### Finding the biaxial strain in the (0001) plane that gives Ti8C5 (R-3m) the wanted mean nearest-neighbour distance

Using PBEsol in SIESTA, we looked for the biaxial strain in the (0001) plane at which the mean nearest-neighbour distance of Ti8C5 (R-3m) comes to 2.089 Å, allowing a deviation of 0.002 Å. Calculations are available only at -1.5, 0, +1.5 and +3 %, so the answer is limited to these settings.

Starting at 0 %, we obtain 2.102 Å.

It is known that stretching a crystal usually moves its atoms apart. As the value so far is too high, the search turned to -1.5 %, where the result was 2.089 Å.

This lies within the tolerance around the target of 2.089 Å, so the search ends after two runs.